The Drude plasma energy of Ta2C (CdI2 type) as a function of pressure

At what pressure does the Drude plasma energy of Ta2C (CdI2 type) reach 3.744 eV within 0.010 eV? Runs with PBE in VASP settle this. Calculations are available only at 0, 5, 10, 15 and 20 GPa, so the answer must be chosen from these settings.

A first calculation at 0 GPa yields 3.551 eV. The opening run, at the outermost setting, returned a value that is too low. The remaining candidates all lie on one side of it, so 10 GPa follows, with a result of 3.674 eV. A straight line through the two latest results gives about 15.7 GPa for the target. The nearest available setting, 15 GPa, yields 3.716 eV. A straight line through the last two runs reaches the target near 18.3 GPa. The nearest available setting, 20 GPa, gives 3.748 eV. This agrees with the target of 3.744 eV within the tolerance, so the search ends after four runs.